**Screening crystals of space group Fmm2 that contain molybdenum for a target volume per atom**

We sought which of 13 crystals of space group Fmm2 that contain molybdenum has a volume per atom of 15.27 Å³, within 0.10 Å³, calculating the volume per atom one candidate at a time with PET-OMat-S in UPET.

For every candidate, the mean atomic mass was available beforehand and is given below.

| candidate | mean atomic mass (u) |
|---|---|
| Nb2WMo2 | 112.31 |
| TiTaAl9Mo | 47.30 |
| Mo10Si3Ge3 | 78.85 |
| Cr2WMoN4 | 54.98 |
| NbWMo | 124.23 |
| TaW3Mo | 165.68 |
| TaWMo | 153.58 |
| TaW2Mo2 | 148.11 |
| Nb3Co2Mo | 82.09 |
| NbWMoSi6 | 60.13 |
| W2MoSi4Ge2 | 80.14 |
| Nb2W4Mo | 145.30 |
| NbW2Mo2 | 130.50 |

Among crystals of space group Fmm2 that contain molybdenum, a higher mean atomic mass has mostly gone with a larger volume per atom in earlier results, and the choice of candidates is guided by this.

The first candidate is NbW2Mo2, with a calculated volume per atom of 16.39 Å³. With the result above the target, we turned to Nb2WMo2, whose mean atomic mass of 112.31 u is lower, and found 16.80 Å³. The value for Nb2WMo2 departs further from the target, against the expected trend, so the mean atomic mass is evidently not the only factor. As the result is too high, Nb3Co2Mo was taken next because of its lower mean atomic mass, 82.09 u, and it gives 15.26 Å³. As this value agrees with 15.27 Å³ within the tolerance, this is the crystal sought, and the search ends here.